## Adjusting pressure to reach a set lattice parameter c for Ti2Pt3Ir3B2 (P4mm)

For Ti2Pt3Ir3B2 (P4mm), the pressure that gives a lattice parameter c of 9.27 Å, within 0.02 Å, is sought here with PBE in the unnamed code. Calculations can be carried out only at the following settings: 0, 3, 6 and 12 GPa.

Starting at 0 GPa, the result is 9.60 Å.

At this stage the value is too high. Given that pressure usually shortens the lattice parameters, 3 GPa is the setting to try next, and it gives 9.50 Å.

Drawing a straight line through the last two results points to about 9.9 GPa. At 12 GPa, the nearest setting available, the result is 9.28 Å.

Here the result falls within the tolerance, which concludes the search.